This search looks for a volume per atom of 12.9 Å³, within 0.4 Å³, among 14 crystals that contain nickel. Each candidate is calculated in turn with MACE-MPA-0 in MACE.

The following table gives the known mean atomic mass for all candidates.

| candidate | mean atomic mass (u) |
|---|---|
| Fe4Ni3PdB8 (Cm) | 37.02 |
| NiPd3Ge4 (Cc) | 83.56 |
| Sr3Ni2O5 (Immm) | 46.02 |
| AlNiCu (Imma) | 49.74 |
| MnNiB2P2 (Pm) | 32.87 |
| Ni8Pd3Pt (C2/m) | 81.99 |
| Co2NiCu (Imm2) | 60.03 |
| FeNi6Os (C2/m) | 74.78 |
| Ni7Ru (Fm-3m) | 63.99 |
| BaNiCuSb2 (I-4m2) | 100.62 |
| Al2Ni5Pt (R-3m) | 67.81 |
| NiPd2Sn4 (Cm) | 106.62 |
| MnFe2Ni5 (C222) | 57.51 |
| Al4NiCu2 (R3m) | 41.96 |

The choice of candidates follows a trend in earlier results for crystals that contain nickel. There, a higher mean atomic mass mostly comes with a larger volume per atom. The search begins with Al2Ni5Pt. Its volume per atom is 12.1 Å³. The result is too low. We therefore pick a crystal with a higher mean atomic mass: FeNi6Os, at 74.78 u. It gives 11.6 Å³. FeNi6Os does not follow the trend. Its result moves away from the target, so the mean atomic mass is not the sole guide. The search goes on. Since the value is below the target, we try NiPd3Ge4, with a higher mean atomic mass of 83.56 u. This gives 15.8 Å³. The last two results define a straight line. It meets the target at a mean atomic mass of roughly 77.50 u. We take Ni8Pd3Pt (81.99 u), the nearest candidate left, and obtain 12.6 Å³. With this result inside the tolerance, the search identifies this crystal and stops.